Here the target is a density of 3.501 g/cm³ for CaLi2GeO4 (I-42m), within 0.003 g/cm³, and the quantity we vary is the biaxial strain in the (001) plane. Calculations are done with PET-OMat-S in UPET. Keep in mind that calculations are available only at 0, +1.5, +3 and +4.5 %, so the answer has to be one of these settings.

A first run at +4.5 % gives 3.420 g/cm³.

So far the result is too low. Recall that stretching a crystal usually lowers its density. Following that, we try +3 % next and obtain 3.460 g/cm³.

The linear estimate through the last two runs is about +1.5 %. At +1.5 %, the nearest setting available, the result is 3.494 g/cm³.

The last step went the right way but not far enough, so we go further, to 0 %. This gives 3.501 g/cm³.

The target is met within the tolerance, and the search is complete.